Using PBE in CP2K, we search for the biaxial strain in the (001) plane that gives TiO2 (rutile) a density of 4.108 g/cm³, within 0.008 g/cm³. Calculations were possible only at -1.5, -0.75, 0, +0.75 and +1.5 %.

The first run, at +1.5 %, gives 4.062 g/cm³. The value so far is too low. Since stretching a crystal usually lowers its density, the next setting should lie on the side that corrects this, so we try +0.75 %, which gives 4.105 g/cm³. The result is within the tolerance, so the search is complete after two runs in total.